## Screening crystals with the Heusler structure for a target elastic constant C11

Calculations with PBEsol in GPAW were run on one candidate at a time to find which of 9 crystals with the Heusler structure had an elastic constant C11 of 200.91 GPa, within 6.00 GPa. Earlier calculations had already given volume per atom for every candidate. These values are listed below.

\begin{tabular}{lr}
\hline
candidate & volume per atom (Å³) \\
\hline
CsNa2As & 28.2 \\
KAg2Sb & 22.5 \\
CsNa2P & 26.6 \\
CsNa2Bi & 33.6 \\
CsNa2Sb & 31.8 \\
TiNi2Sn & 13.7 \\
LiGa2Pt & 14.2 \\
VFe2Sn & 12.9 \\
Ca2LiGa & 25.5 \\
\hline
\end{tabular}

Candidates were picked using a trend seen in earlier results for crystals with the Heusler structure, where those with a larger volume per atom mostly showed a lower elastic constant C11. The first calculation, for CsNa2As, gave 42.30 GPa. The value was too low. The search moved to a smaller volume per atom with VFe2Sn (12.9 Å³), which gave 205.14 GPa. This crystal was accepted as the one sought, which ended the search.